Using PBE in GPAW, I calculate the minimum direct gap of one candidate at a time, looking among 8 crystals of space group C2/c for a value of 1.2 eV within 0.1 eV. Before these calculations, all structures were relaxed with r2SCAN. The mean atomic mass is already known for each candidate, as listed below.

```json
[
  {"candidate": "Al2SiO5", "mean atomic mass (u)": 20.3},
  {"candidate": "MgZnSi2O6", "mean atomic mass (u)": 24.2},
  {"candidate": "Cd2P3I", "mean atomic mass (u)": 74.1},
  {"candidate": "CaC2", "mean atomic mass (u)": 21.4},
  {"candidate": "VAg3O4", "mean atomic mass (u)": 54.8},
  {"candidate": "MgZnGe2O6", "mean atomic mass (u)": 33.1},
  {"candidate": "MgTi2ZnO6", "mean atomic mass (u)": 28.1},
  {"candidate": "LuTaO4", "mean atomic mass (u)": 70.0}
]
```

For crystals of space group C2/c, earlier results show mean atomic mass and minimum direct gap mostly moving in opposite directions: a higher mean atomic mass usually means a smaller minimum direct gap. I pick candidates accordingly. Starting with MgZnGe2O6, I obtain 2.7 eV. Above the target, so the next candidate should have a higher mean atomic mass. VAg3O4, at 54.8 u, gives 1.2 eV. This is the crystal I was looking for, so the search ends here.